At which share of Te replaced by Se does the lattice parameter a of WTe2 (single layer) come to 3.564 Å, within 0.010 Å? The question is addressed by calculations with r2SCAN, carried out in the unnamed code. Because the runs were restricted to 0, 16.7, 66.7, 83.3 and 100 %, intermediate settings are not considered here.

Starting at 83.3 %, the calculation returns 3.352 Å. A second run at 16.7 % serves to find the direction, as the first value is too low. This run yields 3.518 Å. Further along in the same direction, at 0 %, the calculation gives 3.560 Å, as the previous step was too short. This lies within the tolerance, and the search ends.

In order of execution, the runs are summarized in the table below.

```json
[
  {"share replaced (%)": 83.3, "a (Å)": 3.352},
  {"share replaced (%)": 16.7, "a (Å)": 3.518},
  {"share replaced (%)": 0, "a (Å)": 3.560}
]
```